We sought the thickness of a film with (010) faces at which the work function of CaAg (Cmcm) reaches 2.689 eV, within 0.004 eV, using PBE calculations in VASP. The calculations are limited to 5.7, 11.4, 17.1 and 22.8 Å.

At 5.7 Å, the first calculation gave 2.617 eV.

Starting at the limit of the range, the first run gave too low a value. The remaining settings all lie on one side of it. Of these, 17.1 Å comes next. Its run gives 2.700 eV.

Since the results at 5.7 Å and 17.1 Å bracket the target, we next ran at 11.4 Å, which lies between them, and obtained 2.688 eV.

This lies within the tolerance of the target value. No further runs are needed.